The task is to find the biaxial strain in the (110) plane that brings the density of NiPt3 (Cu3Au type) to 18.70 g/cm³ within 0.01 g/cm³. I use PBE in VASP 6.6.1 for each run. The settings available to me are -3.6, -2.4, -1.2 and 0 %, and nothing in between.

I start at 0 %, which gives 18.36 g/cm³.

With the value too low, I use the fact that stretching a crystal usually lowers its density and pick -2.4 % next. This gives 18.70 g/cm³.

This satisfies the tolerance, so no further run is needed.